### Finding the biaxial strain in the (11-20) plane that gives InTlB2O6 (R-3) the wanted mean nearest-neighbour distance

This search looks for the biaxial strain in the (11-20) plane that gives InTlB2O6 (R-3) a mean nearest-neighbour distance of 1.530 Å, within 0.001 Å. All runs use PET-OMAD-S in UPET 0.3.1. Only a fixed set of settings is available for runs, namely -3, -2, -1 and 0 %.

The first run, at 0 %, gives 1.547 Å. We know that stretching a crystal usually moves its atoms apart. With the current value too high, that points toward -1 %, which comes out at 1.541 Å. A linear estimate based on the last two runs lands at about -2.8 %. The run at the nearest setting, -3 %, gives 1.530 Å. This falls inside the tolerance, so the search is finished.